### Search over biaxial strain in the (001) plane for a set density of states near the Fermi level in Ti2NiWSi4 (Pm)

Runs with PBEsol in VASP 6.6.1 are used to pin down the biaxial strain in the (001) plane at which the density of states near the Fermi level of Ti2NiWSi4 (Pm) equals 0.405 states/eV per atom, to within 0.007 states/eV per atom. Worth bearing in mind that runs are limited to -2.4, -1.2, 0, +1.2 and +2.4 %.

Starting at 0 %, the result is 0.475 states/eV per atom. Too high so far. A second run at +1.2 % is needed to see which way to move. Result: 0.509 states/eV per atom. A straight line through the last two runs reaches the target at about -2.5 %. The nearest setting available is -2.4 %, which gives 0.406 states/eV per atom. That is within the tolerance of the target, so the search stops here after three runs.